At which pressure does the Debye temperature of PtS (P4_2/mmc) come to 220.61 K, within 1.00 K? Calculations with PBEsol in Quantum ESPRESSO answer this. The data set covers 0, 2.5, 5, 7.5 and 10 GPa and no intermediate settings.

The search opens with a run at 5 GPa, which gives 217.99 K.
Too low so far. A single point cannot tell which way the value moves, so another run is made at 0 GPa, giving 231.37 K.
The target lies between the results at 0 GPa and 5 GPa, so the next run is at 2.5 GPa, between the two. It gives 225.16 K.
Between 2.5 GPa and 5 GPa, two neighbouring settings, the results bracket 220.61 K, but neither is within the tolerance. 5 GPa is the nearer of the pair and gives 217.99 K. Drawing a straight line between the two results suggests that the target would be reached at about 4.1 GPa.